### Finding a match for a given band gap in crystals that contain zinc

Which of these 12 crystals that contain zinc has a band gap of 0.99 eV, within 0.08 eV? We calculate the band gap one candidate at a time, using WC in FLEUR MaX-R8.1. The crystal structures were relaxed beforehand with r2SCAN.

The table lists the known mean atomic mass of each candidate.

| candidate | structure | mean atomic mass (u) |
|---|---|---|
| ZnBiAsSe | R3m | 107.1 |
| Zn2Ge2AsP3 | C2 | 55.5 |
| BaZnAsF | P4/nmm | 74.2 |
| ZnS | wurtzite | 48.7 |
| Zn3CdS4 | P-43m | 54.6 |
| Sr2ZnWO6 | I4/m | 52.0 |
| LiZnAuSn | F-43m | 97.0 |
| Zn3SeS2 | P3m1 | 56.5 |
| LiZnAs | half-Heusler | 49.1 |
| Zn4TeSeS2 | Cm | 66.5 |
| ZnAu | Pmma | 131.2 |
| Zn3HgS4 | Pm | 65.6 |

The choice follows a trend seen in earlier results. For crystals that contain zinc, those with a higher mean atomic mass mostly have a smaller band gap. Start: Zn3SeS2, with a band gap of 1.30 eV. The result is above target. We move to a higher mean atomic mass and pick Zn3HgS4 (65.6 u). Result: 0.99 eV. This is the crystal that was looked for. The search ends after two runs.